We look for the biaxial strain in the (100) plane that brings the volume per atom of MgZn4O5 (I-4m2) to 11.26 Å³, to within 0.02 Å³, with rigid-ion Morse calculations run in LAMMPS. No setting other than -4.5, -3, -1.5 and 0 % can be run.

We start at 0 % and obtain 11.75 Å³.

So far the result is too high, and stretching a crystal usually gives it more volume. The search therefore moves to −3 % and obtains 11.42 Å³.

The linear estimate from the last two runs is about −4.5 %, so the next run is at −4.5 %, the closest available setting: 11.27 Å³.

That meets the target 11.26 Å³ within the tolerance. Search complete after three runs.

Below are the runs described above, in order of execution.

| strain (%) | volume per atom (Å³) |
|---|---|
| 0 | 11.75 |
| −3 | 11.42 |
| −4.5 | 11.27 |